**Picking a candidate from crystals of space group C2/m by longitudinal speed of sound**

Among 11 crystals of space group C2/m, we want one whose longitudinal speed of sound is 5.695 km/s, within 0.100 km/s. The longitudinal speed of sound is calculated for each candidate in turn, with PET-OMat-S in UPET.

We already have the mean nearest-neighbour distance of every candidate from earlier calculations. The table sums it up.

| candidate | mean nearest-neighbour distance (Å) |
|---|---|
| YSc2N3 | 2.2895 |
| ZrTi5N6 | 2.1054 |
| Ti3TaMn4 | 2.5845 |
| Sc4Ga3N7 | 2.1137 |
| MnNiSb6 | 2.5812 |
| W2MoSi4Ge2 | 2.6202 |
| CoNi2Ru | 2.5227 |
| CoNi6 | 2.4698 |
| Ta5MoC6 | 2.2081 |
| CrCoB8 | 1.7840 |
| Nb2Mo3 | 2.7620 |

Within crystals of space group C2/m, the longitudinal speed of sound is mostly lower when the mean nearest-neighbour distance is larger, based on earlier results. We lean on that here.

For the first candidate, ZrTi5N6, the longitudinal speed of sound is 8.922 km/s.

That is too high, so we move to a crystal with a larger mean nearest-neighbour distance: Ti3TaMn4, at 2.5845 Å. It gives 5.651 km/s.

So this is the one, and the search ends here.